**The biaxial strain in the (001) plane that gives W3Si4Ge2 (Cm) a chosen density**

For W3Si4Ge2 (Cm), the aim is to locate the biaxial strain in the (001) plane at which the density equals 10.18 g/cm³ within 0.02 g/cm³. The runs below were done with PET-OMat-S in UPET. Calculations for this entry are available only at 0, +0.75, +1.5 and +2.25 %.

The first run, at 0 %, gives 10.49 g/cm³. Given that stretching a crystal usually lowers its density, a result that is too high calls for a move toward +1.5 %. The run there gives 10.28 g/cm³.

By a linear estimate from the last two runs, the target should lie near +2.21 %. Using the closest available setting, +2.25 %, gives 10.17 g/cm³. The value is close enough to the target of 10.18 g/cm³, which ends the search after three runs.

The table that follows lists each of these runs in turn, in the order they were made.

| strain (%) | density (g/cm³) |
|---|---|
| 0 | 10.49 |
| 1.5 | 10.28 |
| 2.25 | 10.17 |